Using PBEsol in FLEUR, the minimum direct gap of ZnTe (zinc blende) is calculated at several values of the pressure until it comes to 1.07 eV, within 0.02 eV. These values rest on structures relaxed earlier with PBE. Only the following settings can be run: 0, 1, 2 and 4 GPa.

Run 1 is at 0 GPa. It gives 0.98 eV. Next run: 1 GPa, which gives 1.08 eV. It was chosen because the first run used a setting at one end of the range and gave too low a value, so all remaining candidates lie on one side. The result falls within the tolerance. No further runs are needed. An interpolation of the runs gives about 0.90 GPa for exactly 1.07 eV.